## Tuning the strain normal to the plane of Si2Ge3Sn (I-4m2) by biaxial strain in the (001) plane

My aim in this section is to find the biaxial strain in the (001) plane at which Si2Ge3Sn (I-4m2) attains a strain normal to the plane of 2.266 %, to within 0.200 %. The calculations were done with PBE, using Quantum ESPRESSO. The available data are limited to the settings -3, -1.5, +1.5 and +3 %.

The run at +1.5 %, with which I began, gives -1.114 %. The search has so far produced a value that is too low. As a crystal that is stretched in a plane usually gets thinner across it, the setting to try next is -1.5 %. Its result is 1.100 %. On a linear estimate from the last two runs, the target lies at about -3.1 %. The next run was therefore at -3 %, which is as close as the settings allow, and it gives 2.186 %. This lies within the tolerance of the target, so I end the search here, after three runs.

Every run mentioned above is listed in the next table, in the sequence in which I carried them out.

\begin{tabular}{lr}
\hline
strain (\%) & normal strain (\%) \\
\hline
1.5 & -1.114 \\
-1.5 & 1.100 \\
-3 & 2.186 \\
\hline
\end{tabular}